This search looked for a crystal among 12 crystals that contain tantalum whose volume per atom came to 19.9 Å³ within 0.2 Å³, calculating each candidate in turn with PET-OMAD-S in UPET.

The mean atomic mass was already known for every candidate, as listed below.

\begin{tabular}{lr}
\hline
candidate & mean atomic mass (u) \\
\hline
ScTaB2 (Pmn2\_1) & 62 \\
TaW (P4/mmm) & 182 \\
Ti3Ta2 (P3m1) & 101 \\
Ta3Be2 (P4/mbm) & 112 \\
TaMoN2 (P4/mmm) & 76 \\
HfTaCN (Pmn2\_1) & 96 \\
HfTaN2 (C2/m) & 97 \\
TaRe (P4/nmm) & 184 \\
ScTaNb2Mn2 (Imm2) & 87 \\
MgTaOs2C4 (P4mm) & 79 \\
TaAl (CsCl type) & 104 \\
ZrTa (P-3m1) & 136 \\
\hline
\end{tabular}

Since earlier results for crystals that contain tantalum had mostly paired a higher mean atomic mass with a larger volume per atom, this relation was used to pick the next candidate. The first candidate, Ti3Ta2, gave a volume per atom of 17.3 Å³. Since the value was below the target, the search moved to a higher mean atomic mass with ZrTa, at 136 u, which gave 19.9 Å³. This crystal met the tolerance, and the search stopped after two runs.